Calculations with PET-MAD-S 1.6 in UPET are used, one candidate at a time, to find which of 14 crystals of space group P4/nmm reaches a Young's modulus of 50.4 GPa, allowing 9.0 GPa.

Earlier calculations give the volume per atom of each candidate, as listed in the table below.

```
candidate	volume per atom (Å³)
ThBrN	21.82
ThNCl	19.53
SrAgSeBr	26.20
TaRuGe	16.02
TaNb	18.21
CaCdBiF	22.75
CsRbNaScF6	16.39
CaClF	17.17
WSiGe	14.21
CaCd3Ge	23.74
TiWN	11.96
ThCu2Ge2	17.48
RbAgS	25.60
BaZnPdSb2	25.26
```

For crystals of space group P4/nmm, earlier calculations indicate that where the volume per atom is larger, the Young's modulus is mostly lower. This trend steers the search.

The search opens with TiWN, for which the result is 262.7 GPa.

The value is too high, which points to a larger volume per atom. The next choice, ThBrN at 21.82 Å³, yields 94.1 GPa.

A straight line through the last two results puts the target at a volume per atom of about 24.38 Å³. Of the candidates left, CaCd3Ge comes nearest, at 23.74 Å³, and gives 41.8 GPa.

With this the result falls inside the tolerance, which identifies the crystal that was looked for.